Setting the maximum zone-centre vibration frequency of GaIn3Sb2As2 (Pmm2) by varying the share of In replaced by Al

At what share of In replaced by Al does the maximum zone-centre vibration frequency of GaIn3Sb2As2 (Pmm2) reach 224 cm⁻¹, to within 6 cm⁻¹? We answer this with PET-MAD-S 1.6 calculations in UPET 0.3.1. Calculations are available only at 0, 33.3, 66.7 and 100 %, so the answer has to be one of these settings.

The first run, at 33.3 %, gives 324 cm⁻¹. The result lies above the target, and the direction is not yet known, so we add a run at 66.7 %. It gives 335 cm⁻¹. The step was in the wrong direction. Turning back, we try 0 %, which gives 224 cm⁻¹. With 224 cm⁻¹ at 0 %, the target of 224 cm⁻¹ is met, after three runs.